# Finding the biaxial strain in the (110) plane that gives BaZrO3 (cubic perovskite) the wanted volume per atom

Goal: find the biaxial strain in the (110) plane at which the volume per atom of BaZrO3 (cubic perovskite) is 15.218 Å³, give or take 0.030 Å³. The calculations are done with rigid-ion Morse in LAMMPS. Runs can only be done at the following settings: -1.2, 0, +1.2 and +2.4 %.

The first run, at 0 %, gives 14.778 Å³. We know that stretching a crystal usually gives it more volume. With the current value too low, that points toward +1.2 %, which comes out at 15.004 Å³. Drawing a straight line through the last two results puts the target near +2.3 %. We run the closest setting, +2.4 %, and get 15.235 Å³. That lands within the tolerance, so we are done after three runs.

Here are all the runs described above, in the order we did them:

| strain (%) | volume per atom (Å³) |
|---|---|
| 0 | 14.778 |
| 1.2 | 15.004 |
| 2.4 | 15.235 |